Among 11 crystals that contain oxygen, we look for one whose mean nearest-neighbour distance comes to 1.87 Å within 0.01 Å, calculating the mean nearest-neighbour distance with SevenNet-0 in SevenNet 0.13.0 for one candidate after another.

The table below lists the mean atomic mass, already known, for each of the candidates.

```
candidate           mean atomic mass (u)
InAuO3 (C2/c)                       72.0
LaLuMgO4 (I4mm)                     57.5
GeSn3O8 (Pmmm)                      46.4
Ca2NbBiO6 (Pmm2)                    47.8
LiGeBO4 (I-4)                       22.1
LaScHf2O7 (C2/c)                    59.3
Ba2InAgO4 (P4/mmm)                  70.2
ZrTi3O8 (Pm)                        30.2
LiGaInCuO4 (P3m1)                   39.9
V2O3 (Pnma)                         30.0
Mg2ZrHfO6 (P4/mmm)                  41.4
```

For crystals that contain oxygen, earlier results suggest a simple guide: a higher mean atomic mass usually comes with a larger mean nearest-neighbour distance. The choice of candidates follows this rule.

Taking GeSn3O8 as the first candidate, we obtain a mean nearest-neighbour distance of 2.02 Å.

As the last result is too high, we move to ZrTi3O8, whose mean atomic mass is lower at 30.2 u, and obtain 1.88 Å.

That agrees with 1.87 Å within the tolerance, so this crystal is the one we were looking for.